Finding the right share of Ga replaced by Al for a chosen maximum zone-centre vibration frequency in Ga2InAs3 (I-4m2)

Calculations with PBEsol, run in the unnamed plane-wave code, are used here to find the share of Ga replaced by Al that brings the maximum zone-centre vibration frequency of Ga2InAs3 (I-4m2) to 358.8 cm⁻¹ within 3.0 cm⁻¹. Not every setting is open to calculation. Runs can be carried out at 0, 25, 50, 75 and 100 % only.

At 100 %, the starting point, the result is 367.5 cm⁻¹. With the first run at a limit of the range and its value too high, the remaining candidates all lie on one side. Trying 50 % next gives 342.2 cm⁻¹.

Drawing a straight line through the last two results points to roughly 83 %. The closest setting on offer, 75 %, yields 359.7 cm⁻¹. That meets the target within the tolerance, so no further runs are needed.